Screening of crystals that contain copper for a target minimum direct gap

The task was to find which of 9 crystals that contain copper had a minimum direct gap of 0.34 eV, within 0.04 eV. The minimum direct gap was calculated with PBE+D4 in CP2K for one candidate at a time. The crystal structures used here had been relaxed beforehand with PBEsol. The following table lists the candidates with their mean atomic mass, which did not need to be calculated.

| candidate | structure | mean atomic mass (u) |
|---|---|---|
| Al2Cu2SeS3 | C2 | 44.5 |
| CsCuBr3 | C222_1 | 87.2 |
| NaCuCl2 | Amm2 | 39.4 |
| Cu2O | Pn-3m | 47.7 |
| CsCuI3 | C222_1 | 115.4 |
| NaCuH2O2 | Pm | 20.1 |
| Ga2Cu2SeS3 | C2 | 55.2 |
| BaCu2S2 | I4/mmm | 65.7 |
| CsCuCl3 | C222_1 | 60.6 |

Earlier results showed a trend for crystals that contain copper: those with a higher mean atomic mass mostly had a smaller minimum direct gap. This guided which candidate was tried.

I started with CsCuBr3, which gave 0.43 eV. This was too high, so a crystal with a higher mean atomic mass was chosen next: CsCuI3, whose mean atomic mass was 115.4 u. It gave 0.38 eV. At 0.38 eV, CsCuI3 was close enough to 0.34 eV, and the search was complete after two runs.